This section seeks, among 12 films with (111) faces, one whose electron affinity is 4.345 eV within 0.200 eV. Each candidate is calculated in turn with PBEsol in GPAW 26.7.0.

Values of the band gap, known from earlier calculations, are collected below for all candidates.

```
candidate      crystal structure                               film  band gap (eV)
Ge4F(111)                      –   13 Å, H-capped, F at the surface          0.196
Cs2HfCl6(111)              Fm-3m                              6.0 Å          4.258
Ge(111)                  diamond                    6.6 Å, H-capped          0.682
Mg3BeSi2(111)                  –            15 Å, Be at the surface          0.222
Si4Cl(111)                     –  13 Å, H-capped, Cl at the surface          0.733
SrF2(111)               fluorite                              6.7 Å          6.419
Cs2SnBr6(111)              Fm-3m                             12.5 Å          1.536
Si3F(111)                      –    9 Å, H-capped, F at the surface          0.769
Si3Cl(111)                     –   9 Å, H-capped, Cl at the surface          0.815
Cu2O(111)                  Pn-3m                              9.7 Å          0.558
Mg2OsH6(111)               Fm-3m                             15.3 Å          3.235
Si(111)                  diamond                   18.8 Å, H-capped          0.720
```

Within films with (111) faces, earlier results show that the electron affinity is mostly smaller where the band gap is larger. This tendency guides the selection.

With Ge4F(111) as the first candidate, the result is 6.880 eV. Since the value is too high, a crystal with a larger band gap is chosen next. This is Cs2HfCl6(111), with 4.258 eV, and it gives 2.593 eV. Drawing a straight line through the last two results places the target near a band gap of 2.598 eV. The closest remaining candidate is Mg2OsH6(111), with 3.235 eV, which yields 1.991 eV. The result for Mg2OsH6(111) moved away from the target, against the rule of thumb, so band gap is not all that counts. The search continues. With the value too low, Mg3BeSi2(111) follows, having a smaller band gap of 0.222 eV. It gives 4.582 eV. A straight line through the last two results puts the target at a band gap of about 0.498 eV. Of the candidates left, Cu2O(111) comes nearest at 0.558 eV, and it gives 4.301 eV. This crystal is therefore the one that was sought.